**Finding a crystal with a given minimum direct gap among crystals that contain gallium**

This search looks among 13 crystals that contain gallium for a minimum direct gap of 1.82 eV within 0.10 eV. Candidates are taken one by one, and each is calculated with r2SCAN in VASP. The atomic positions and cell shapes had already been relaxed with PBEsol, not with the method used for these calculations.

We already have the mean atomic mass for each crystal, as follows.

\begin{tabular}{lr}
\hline
candidate & mean atomic mass (u) \\
\hline
Al2GaBP4 (P3m1) & 32 \\
Ga5InAs5P (P3m1) & 72 \\
GaInCu2O4 (P2/m) & 47 \\
Y2AlGaN4 (Cm) & 41 \\
ScGa2BN4 (Pm) & 31 \\
Ga4AsP3 (R3m) & 56 \\
Ga3As2P (I-4m2) & 65 \\
YGaInN3 (C2/m) & 53 \\
Al3GaSe6 (R3) & 62 \\
Al2Ga3Bi2Sb3 (R3m) & 105 \\
ScAl3Ga2N6 (P3m1) & 29 \\
MgAlGa3CdO8 (R3m) & 36 \\
Ga3In2As5 (R3m) & 81 \\
\hline
\end{tabular}

Among crystals that contain gallium, a higher mean atomic mass has mostly gone with a smaller minimum direct gap in earlier results. This guides which candidate to try next. Starting with Ga5InAs5P, we obtain 0.51 eV. Since the result is below the target, the next candidate should have a lower mean atomic mass. We choose GaInCu2O4 (47 u), which gives 0.95 eV. Because the last result is too low, the next choice is ScAl3Ga2N6, a crystal with a lower mean atomic mass (29 u). It gives 3.40 eV. We next take Y2AlGaN4, whose mean atomic mass of 41 u is closest to the linear estimate of 41 u from the last two results. It gives 1.81 eV. This matches the target of 1.82 eV within the tolerance, so this crystal is the one we were looking for, found after four runs.